The question is which of 8 crystals of space group P-43m has an elastic constant C44 of 19.47 GPa, within 4.00 GPa. I calculated the elastic constant C44 one candidate at a time with PET-OMAD-S in UPET.

From earlier calculations I already had the mean nearest-neighbour distance of each candidate:

| candidate | mean nearest-neighbour distance (Å) |
|---|---|
| Cs4TiSe4 | 2.9199 |
| AlB3N4 | 1.6370 |
| Mg4HfN4 | 2.1075 |
| Mg4TiN4 | 2.0708 |
| Hg4TeSe3 | 2.6854 |
| Ga4As3P | 2.4034 |
| Al4Sb3P | 2.5128 |
| B4SbP3 | 2.0137 |

In earlier results for crystals of space group P-43m, the ones with a larger mean nearest-neighbour distance mostly had a lower elastic constant C44, which is what I used here.

I began with Mg4HfN4. Its elastic constant C44 comes out at 64.84 GPa. This is too high, so a crystal with a larger mean nearest-neighbour distance is next: Ga4As3P, with 2.4034 Å. It gives 50.97 GPa. Since the value is too high, the next choice is Al4Sb3P, whose mean nearest-neighbour distance is larger at 2.5128 Å. The result is 38.15 GPa. Fitting a straight line to the last two results, the target should be at a mean nearest-neighbour distance of roughly 2.6722 Å. The closest remaining candidate is Hg4TeSe3 (2.6854 Å), which gives 20.57 GPa. This is the one, and the search ends here.